The question for GaInSbP (P3m1) is which biaxial strain in the (0001) plane gives a strain normal to the plane of 0.5 % within 0.1 %. Runs with PET-MAD-S 1.6 in UPET settle it. Runs are possible only at -2, -1, +1 and +2 %, so the answer is limited to these settings.

We start at −2 % and obtain 1.1 %.

The value so far is too high. Since a crystal that is stretched in a plane usually gets thinner across it, the next run moves to −1 %. It gives 0.5 %. This is within the tolerance, so the search stops here.